The task is to find the biaxial strain in the (0001) plane at which the band gap of Al2Ga3N5 (R3m) reaches 2.630 eV, within 0.009 eV, using BLYP+D3(BJ) calculations in SIESTA 5.4.2. Relaxation of the crystal structures had been done beforehand with r2SCAN. Runs are possible at -0.75, 0, +0.75 and +1.5 % only, so the answer has to be one of these settings.

Starting at 0 %, the calculation gives 2.581 eV. Since the value is below the target and a single run gives no direction, a second run follows at -0.75 %, giving 2.635 eV.

This meets the target of 2.630 eV: at -0.75 %, the value is 2.635 eV, after two runs. Exactly 2.630 eV would, by interpolation between the runs, correspond to about -0.681 %.